### Finding the pressure at which GaSe (R3m) reached a chosen mean nearest-neighbour distance

Using r2SCAN+D3(BJ) in VASP 6.6.1, we searched for the pressure at which the mean nearest-neighbour distance of GaSe (R3m) came to 2.404 Å, within 0.002 Å. Calculations could be done only for the settings 0, 1.5, 3 and 4.5 GPa, and no values between or beyond these were available.

The search began at 0 GPa, with a result of 2.443 Å.

At this point the value was too high. From physics, pressure usually brings the atoms closer together. Following this, 3 GPa was run next and gave 2.416 Å.

From a straight line through the two most recent runs, the target lay at about 4.3 GPa. The next run was made at 4.5 GPa, the nearest available setting, and gave 2.403 Å.

As this was close enough to 2.404 Å, the search was finished.